For Cu3N (ReO3 type), I searched for the biaxial strain in the (110) plane that sets its in-plane stress to 1.5 GPa, within 0.3 GPa, using PBEsol in the unnamed code. Only the following settings could be computed: -1.6, -0.8, +0.8 and +1.6 %.

My first run, at +1.6 %, gives 2.8 GPa. So far the value was too high. It is well established that more stretching needs more tensile stress, so the next setting to try was +0.8 %, and it gave 1.4 GPa. That is close enough to the target of 1.5 GPa, so the search ends after two runs. Interpolated between the runs, the point of exactly 1.5 GPa comes at about +0.857 %.